The question is at which biaxial strain in the (001) plane the density of Hf2N2O (C2/m) reaches 11.67 g/cm³, within 0.03 g/cm³. This is answered by calculations with r2SCAN in VASP 6.6.1. The available settings are limited to -2, -1, 0, +1 and +2 %.

The initial run was done at 0 % and yields 11.35 g/cm³. The value so far is too low. Since stretching a crystal usually lowers its density, the next run uses −1 %, which gives 11.50 g/cm³.

A straight line through the last two runs reaches the target at about −2.1 %. The nearest available setting is −2 %, which gives 11.65 g/cm³. This falls within the tolerance, so the search is complete after three runs.